### Screening crystals that contain chlorine for a wanted band gap

Goal: among 13 crystals that contain chlorine, find one whose band gap is 5.22 eV, allowing 0.20 eV either way. We run HSE06 in Quantum ESPRESSO for one candidate at a time. All geometries were relaxed with PBE+D3(BJ) beforehand. For each candidate the mean atomic mass is already available:

| candidate | structure | mean atomic mass (u) |
|---|---|---|
| Na2CuBr2Cl | P3m1 | 50.8 |
| CdCl2 | R-3m | 61.1 |
| HfTiCl8 | P2 | 51.0 |
| ScNbP2Cl2 | Pm | 45.1 |
| Li2CuBr2Cl | P3m1 | 45.4 |
| ZrPCl | P3m1 | 52.5 |
| ZrHfCl8 | P2 | 55.3 |
| Ca2H2BrCl | P4mm | 32.9 |
| TiCl4 | P2/c | 37.9 |
| MgCl2 | Pmma | 31.7 |
| ZrTiCl8 | P2 | 42.3 |
| MgCl2 | P-4m2 | 31.7 |
| MgCl2 | CdI2 type | 31.7 |

The choice is guided by a trend seen in earlier results for crystals that contain chlorine: the ones with a higher mean atomic mass mostly have a smaller band gap.

1. Starting with TiCl4, we get 3.67 eV.
2. That is too low, so we pick a crystal with a lower mean atomic mass next: MgCl2 (P-4m2), whose mean atomic mass is 31.7 u. It gives 6.29 eV.
3. From the last two results, a straight line suggests a mean atomic mass of about 34.2 u. Among the remaining crystals, Ca2H2BrCl with 32.9 u is closest. It gives 5.23 eV.

The result falls inside the tolerance, so this crystal is the one we were after.